# Biaxial strain in the (001) plane needed to reach a target density in Co2NiRu2Si10 (Cm)

Using MACE-MPA-0 in MACE, we determine at which biaxial strain in the (001) plane the density of Co2NiRu2Si10 (Cm) comes to 5.18 g/cm³, within 0.01 g/cm³. Calculations are available only at the following settings: 0, +1, +2 and +3 %.

At 0 %, the starting point, the result is 5.29 g/cm³. Because stretching a crystal usually lowers its density, a result that is too high tells us which side to search on. The next run uses +2 % and gives 5.21 g/cm³. Drawing a straight line through the last two points gives about +2.8 % for the target. The nearest setting we can use is +3 %. It gives 5.18 g/cm³. This is close enough to 5.18 g/cm³ to stop, after three runs in total.